# A search through crystals that contain titanium for a given formation energy

We search 12 crystals that contain titanium for a formation energy of −0.89 eV/atom, within 0.08 eV/atom. Each candidate needs its own calculation. These use LDA in SIESTA 5.4.2. We start from known values. The table shows the mean nearest-neighbour distance of each candidate, taken from earlier calculations.

```
candidate     structure  mean nearest-neighbour distance (Å)
TiAlCu2            P4mm                               2.4990
ZrTiCN              R3m                               2.1830
TiNb4Ru5         P4/mmm                               2.6809
Ti3TaTe8          P-3m1                               2.7395
TiC           rock salt                               2.1348
TiMo3S8            Imm2                               2.3847
ZrTi2NbSi8         Pmm2                               2.5000
TiSnBr6           Fm-3m                               2.5214
Ti3SiSe8           C2/m                               2.4872
HfTiPb2O6        P4/mmm                               2.1203
TiZnCu2Se2S2       Fmm2                               2.2863
Hf3TiN4            R-3m                               2.1934
```

For crystals that contain titanium, earlier results link two properties. A larger mean nearest-neighbour distance mostly comes with a higher formation energy. We pick candidates with this in mind. We start with TiMo3S8. The result is −1.30 eV/atom. The last result is too low. We therefore try TiAlCu2, whose mean nearest-neighbour distance of 2.4990 Å is larger. This gives −0.20 eV/atom. By a straight line through the last two results, we need a mean nearest-neighbour distance of about 2.4273 Å. Ti3SiSe8 has 2.4872 Å, the nearest value left. Its result is −0.84 eV/atom. The result is close enough to the target. This crystal is the answer.